Goal: find the biaxial strain in the (001) plane at which the mean nearest-neighbour distance of AlGa5N6 (Cm) reaches 1.908 Å, within 0.001 Å. We run PBEsol calculations in VASP 6.6.1. The setup allows runs at -3.6, -2.4, -1.2 and 0 % and at no other settings.

The run at 0 % gives 1.927 Å. So far the value is too high, and stretching a crystal usually moves its atoms apart. This points to −2.4 % as the next setting. It gives 1.907 Å. The value is close enough to 1.908 Å, so the search closes after two runs. Between the runs, interpolation places exactly 1.908 Å at roughly −2.28 %.